### Which share of Ga replaced by Sc gives AlGa3In2N6 (Cm) the wanted volume per atom

At which share of Ga replaced by Sc does AlGa3In2N6 (Cm) have a volume per atom of 13.7 Å³, within 0.1 Å³? The calculations below, done with PBEsol in VASP 6.6.1, answer this. Runs are possible only at 0, 33.3, 66.7 and 100 %.

The first setting is 33.3 %. The result is 13.0 Å³. The value is too low. With only one run the direction is unknown, so I tried 100 %, which gives 13.7 Å³. This lies within the tolerance of the target, which ends the search.